We are looking for a crystal among 12 crystals of space group P6_3/mmc whose minimum direct gap is 4.7 eV, give or take 0.2 eV. Each candidate is calculated separately with r2SCAN+D3(BJ) in VASP. From earlier calculations we already know the formation energy of every candidate. The values are collected here:

```
candidate,formation energy (eV/atom)
GaInS3,-0.7194
InTe,-0.4492
MoSe2,-0.7523
GaInO3,-2.0366
CdSe,-0.6336
CsBr,-2.0982
HfS2,-1.6503
WSe2,-0.6136
ScHO2,-2.8109
MoS2,-1.0555
InSe,-0.6638
SnC,1.2843
```

Among crystals of space group P6_3/mmc, a higher formation energy mostly goes with a smaller minimum direct gap, according to earlier results. That helps us decide which candidate to try.

1. The search begins with SnC. Its minimum direct gap is 1.3 eV.
2. The value is below the target, so we go to a lower formation energy. MoSe2, with -0.7523 eV/atom, gives 1.5 eV.
3. Since the result is too low, the next candidate should have a lower formation energy. We take ScHO2 (-2.8109 eV/atom) and get 4.7 eV.

That matches the target within the tolerance, and the search ends with this crystal.